Target: a mean nearest-neighbour distance of 2.448 Å within 0.001 Å for Si3Sn2 (Cm). Variable: biaxial strain in the (001) plane. Calculations: LDA, SIESTA 5.4.2. Runs can be made only at -1, 0, +1 and +2 %.

The first run is at 0 % and gives 2.458 Å.

Result so far: too high. Known relation: stretching a crystal usually moves its atoms apart. Next setting accordingly: -1 %. Value: 2.448 Å. This is close enough to the target, and the search ends here after two runs.